Our goal is an effective electron mass of 2.49 mₑ, within 0.03 mₑ, among 9 crystals that contain oxygen. We compute the effective electron mass of one candidate after another with PBEsol in Quantum ESPRESSO 7.5.

Previous calculations supply the band gap for all candidates, which the table shows.

```
candidate            band gap (eV)
Mg2ZnCd2O5 (Cm)              0.822
NaClO3 (P2_1/m)              5.058
CaCdSn2O6 (R3)               1.883
NaLiLa2Sn4O12 (Pm)           2.276
Y2ZrO5 (Pnma)                3.942
Sn2Pb4Sb2O13 (Imm2)          1.244
Ca4AsPO (P4/mmm)             1.129
La2Ti2O7 (Fd-3m)             2.895
Ba2CaTi3O9 (Cmm2)            1.926
```

Among crystals that contain oxygen, a larger band gap mostly goes with a larger effective electron mass, according to earlier results. This guides our next pick. We start with Ca4AsPO, whose effective electron mass comes out at 0.27 mₑ. That is too low, so we turn to a crystal with a larger band gap: NaClO3, with 5.058 eV. It gives 2.49 mₑ. The result lies within the tolerance of the target, which makes this the crystal we seek.